At which biaxial strain in the (001) plane does the strain normal to the plane of YSc2InN4 (Pmm2) reach -0.49 %, within 0.10 %? Calculations with PET-OMAD-S in UPET 0.3.1 answer this. We can compute the crystal only at -2, -1, +1 and +2 %.

The first run, at -1 %, gives 0.58 %. The value so far is too high. Since a crystal that is stretched in a plane usually gets thinner across it, the next run moves to +2 %, which gives -1.04 %. A straight line through the last two runs reaches the target at about +1.0 %. The nearest available setting is +1 %, and it gives -0.55 %. That is within the tolerance, so the search stops here.